Matching a required band gap within crystals that contain nitrogen

Among 11 crystals that contain nitrogen, a crystal with a band gap of 0.7 eV (tolerance 0.1 eV) is sought. Candidates are calculated one after the other with r2SCAN using the unnamed code.

The candidates are listed below together with their known mean atomic mass.

<table>
<tr><th>candidate</th><th>mean atomic mass (u)</th></tr>
<tr><td>Ga4PN3 (I-42m)</td><td>44</td></tr>
<tr><td>Y3AlN4 (Pm)</td><td>44</td></tr>
<tr><td>MgIn2N2 (R-3m)</td><td>56</td></tr>
<tr><td>TaN (NiAs type)</td><td>97</td></tr>
<tr><td>YAl3N4 (P3m1)</td><td>28</td></tr>
<tr><td>GdN (CsCl type)</td><td>86</td></tr>
<tr><td>BN (NiAs type)</td><td>12</td></tr>
<tr><td>H3C5I2N (Fmm2)</td><td>30</td></tr>
<tr><td>YAl3N4 (Imm2)</td><td>28</td></tr>
<tr><td>Al2InN3 (P1)</td><td>35</td></tr>
<tr><td>InGaN2 (P3m1)</td><td>53</td></tr>
</table>

In earlier results for crystals that contain nitrogen, the mean atomic mass and the band gap mostly change in opposite directions: a higher mean atomic mass is accompanied by a smaller band gap. The choice of candidates follows this trend.

The first crystal calculated is Y3AlN4, with a band gap of 2.2 eV. The value exceeds the target. Next, GdN is chosen for its higher mean atomic mass (86 u), and 0.0 eV is obtained. Too low a value calls for a lower mean atomic mass, and MgIn2N2, with 56 u, is calculated next, yielding 0.6 eV. The search is ended here, since this crystal is the one sought. It was found after three runs.